For Na3SbSe4 (I-43m), I look for the thickness of a film with (001) faces at which the electron affinity comes to 4.540 eV, within 0.010 eV, using revPBE+D3(BJ) in CP2K. I relaxed the crystal structures beforehand with PBEsol, a different method from the one behind these values. I can run the calculations at 7.4, 11.1, 14.8 and 18.5 Å and at no other settings.

At 18.5 Å, the first run comes out at 4.640 eV.

The first run was made at an extreme of the available settings, and the value obtained was too high. Only the settings on one side therefore remain, and 14.8 Å is taken next. It gives 4.592 eV.

Since the last step goes the right way without getting there, I try 11.1 Å, further on, and get 4.535 eV.

That result is close enough to 4.540 eV, and the search ends after three runs.